**Share of Ta replaced by V required for a given formation energy of TaNbC2 (C2/m)**

Calculations with PBE in CP2K are used to find the share of Ta replaced by V that gives TaNbC2 (C2/m) a formation energy of -0.5552 eV/atom, with a tolerance of 0.0080 eV/atom. Runs are available at 0, 33.3, 66.7 and 100 % and at no intermediate or further settings.

The first run, at 0 %, gives -0.6716 eV/atom. The first run used a setting at one end of the available range, and the result was too low. Only settings on one side are therefore left, and 33.3 % was run next. It gave -0.6099 eV/atom. From the last two runs, a linear estimate gives roughly 63 %. The next run is therefore at 66.7 %, the nearest possible setting, and gives -0.5526 eV/atom. This is within the tolerance, so the search ends after three runs.